The aim is to find the pressure at which Mg2SeS (P3m1) has a minimum direct gap of 2.660 eV (tolerance 0.020 eV). Calculations were run with LDA in FLEUR. All structures were relaxed with PBE in an earlier step, and were not relaxed again for these calculations. The available settings are limited to 0, 1, 2 and 4 GPa.

A first calculation at 0 GPa returns 2.499 eV.
An undershoot at the very first run, which used the outermost setting, leaves a single direction open. Moving one step in that direction, to 2 GPa, gives 2.660 eV.
The result falls within the tolerance, which completes the search.